Calculations with r2SCAN+D3(BJ)-ATM in the unnamed plane-wave code locate the share of Se replaced by S that brings the lattice parameter c of Ga2CuPSe2 (I-4m2) to 16.22 Å, within 0.03 Å. Values exist only at 0, 25, 50, 75 and 100 %, with no intermediate settings.

Run one, at 25 %, gives 16.57 Å. To learn which way lowers the value, which is too high, a second run at 0 % follows, with 16.75 Å. A straight line through the last two runs reaches the target at about 74 %, and the nearest available setting, 75 %, gives 16.22 Å. The result matches the target of 16.22 Å within the tolerance, so the search ends after three runs.

The runs are tabulated below in order of execution.

```
share replaced (%)  c (Å)
25                  16.57
0                   16.75
75                  16.22
```